Among 9 crystals that contain tellurium, we look for one whose band gap is 0.64 eV, to within 0.07 eV. Each candidate is calculated in turn with PBEsol0, using PySCF 2.15.1. Before these calculations were made, the structures were relaxed with PBEsol, a different method.

The table below gives the mean atomic mass of each candidate, which is known beforehand.

```
candidate     structure  mean atomic mass (u)
Pb4TeSe3           C2/m                149.16
ZnTe        zinc blende                 96.49
ZnCdTe2            P3m1                108.25
Zn2HgTe2Se         P3m1                110.92
Ga2CdTe4            I-4                108.89
HgPbTeS             R3m                141.86
K2AlInTe4         I-42m                 91.30
In2Te5             I4/m                123.95
BaTe3           P-42_1m                130.03
```

For crystals that contain tellurium, previous results indicate that the mean atomic mass and the band gap tend to move in opposite directions, those with a higher mean atomic mass mostly having a smaller band gap. We use this to pick candidates.

For K2AlInTe4, the first candidate, the calculation gives a band gap of 2.53 eV. Since the value is too high, the next candidate is HgPbTeS, with a higher mean atomic mass of 141.86 u. Its result is 0.68 eV. With this, the crystal that matches the target of 0.64 eV has been found.